Finding the strain along [001] under uniaxial stress that gives TiMnSi2 (P2_1) the wanted mean nearest-neighbour distance

The mean nearest-neighbour distance of TiMnSi2 (P2_1) should come to 2.3955 Å, within 0.0005 Å. I searched for the strain along [001] under uniaxial stress that does this, using PET-OMat-S in UPET 0.3.1. The calculations can only be done at -1, -0.5, 0, +0.5 and +1 %, so those are the values to pick from.

First I tried 0 %. The result was 2.3909 Å. We are too low at this point. It is known that stretching a crystal usually moves its atoms apart. That points to +1 %, which gives 2.3953 Å. This lies within the tolerance of the target. The search took two runs.